### Selection of a crystal from crystals that contain aluminium by its estimated Vickers hardness

Which of 14 crystals that contain aluminium has an estimated Vickers hardness of 4.2 GPa, within 0.6 GPa? This was determined by calculating the estimated Vickers hardness of one candidate at a time in Quantum ESPRESSO 7.5 with PBEsol.

Values of formation energy known from earlier calculations are listed below for each candidate:

| candidate | structure | formation energy (eV/atom) |
|---|---|---|
| AlIn2SbP2 | I-4m2 | -0.21 |
| Al3Sb2As | P3m1 | -0.20 |
| Al2GaBN4 | Pmm2 | -1.01 |
| Al4As3P | P-43m | -0.47 |
| InAlN2 | R3m | -0.65 |
| AlBP2 | P-4m2 | -0.25 |
| AlGa2N3 | P3m1 | -0.90 |
| Al2Ga3InN6 | P-4m2 | -0.77 |
| AlBP2 | R3m | -0.21 |
| Al2Ga2InP5 | I-4m2 | -0.42 |
| Al2GaAsP2 | I-4m2 | -0.46 |
| AlGaSbP | Pmm2 | -0.24 |
| Al3As2P | I-4m2 | -0.48 |
| Al2InSi3C3N3 | P31m | -0.62 |

For crystals that contain aluminium, earlier results show that a higher formation energy mostly goes with a lower estimated Vickers hardness. This was used to guide the choice.

The search begins with Al4As3P. Its estimated Vickers hardness comes out as 6.2 GPa.

To bring the result down, Al2GaAsP2 was tried, having a higher formation energy of -0.46 eV/atom. It gives 6.9 GPa.

The result for Al2GaAsP2 moved away from the target, against the rule of thumb, so formation energy is evidently not all that matters. The search is continued. As the result is above the target, AlBP2 (P-4m2) was chosen next for its higher formation energy (-0.25 eV/atom). This gives 11.3 GPa.

Against expectation from formation energy, the result for AlBP2 (P-4m2) is further off. Thus formation energy is not all that counts, and the search proceeds. To bring the result down, Al3Sb2As was tried, having a higher formation energy of -0.20 eV/atom. It gives 4.8 GPa.

This crystal is thus the one that was sought, found after four runs.